**A target minimum direct gap in crystals that contain aluminium**

Here's the question. We have 11 crystals that contain aluminium. Which one has a minimum direct gap of 2.98 eV, within 0.10 eV? We calculate the minimum direct gap with PBEsol in VASP 6.6.1, one candidate at a time. We already know the volume per atom of each candidate from earlier calculations. Here they are.

| candidate | structure | volume per atom (Å³) |
|---|---|---|
| Al4Sb2AsP | Pm | 25.3 |
| AlIn5As4P2 | Pmm2 | 26.3 |
| Al3InSb2As2 | Amm2 | 27.2 |
| Al5Sb3As2 | Imm2 | 26.6 |
| Al2CdSe4 | I-4 | 25.3 |
| AlF3 | R-3c | 11.0 |
| Al5InN6 | P31m | 11.2 |
| Al2PbS4 | Cccm | 22.5 |
| Al2B3N5 | Cm | 8.8 |
| LaAlGaSb3 | P3m1 | 33.7 |
| Ca2NbAlO6 | P4/mmm | 11.5 |

Here is a useful trend. Among crystals that contain aluminium, when the volume per atom is larger, the minimum direct gap is mostly smaller. Earlier results show this. We follow it.

1. Start with Al4Sb2AsP. It comes out at 0.63 eV.
2. The value is too low, so we move to a smaller volume per atom. We take Ca2NbAlO6 (11.5 Å³) and get 1.70 eV.
3. Below target. Next is Al2B3N5, whose volume per atom is smaller, at 8.8 Å³. We get 2.98 eV.

That is within the tolerance of the target. So we have found it, after three runs.